## Locating the pressure that gives BeTe (zinc blende) a chosen linear thermal expansion coefficient at 300 K

This brief seeks the pressure that brings the linear thermal expansion coefficient at 300 K of BeTe (zinc blende) to 5.2 ×10⁻⁶/K within 0.1 ×10⁻⁶/K, using PET-OMAD-S in UPET. No settings other than 0, 2, 4 and 6 GPa are available for calculation.

First run: 7.0 ×10⁻⁶/K at 0 GPa. An extreme setting was tried first and gave too high a value. The remaining options all lie on one side, so 4 GPa comes next: 5.1 ×10⁻⁶/K. The result is close enough to the target, and no further runs are needed. An exact value of 5.2 ×10⁻⁶/K would lie at roughly 3.79 GPa, interpolated between runs.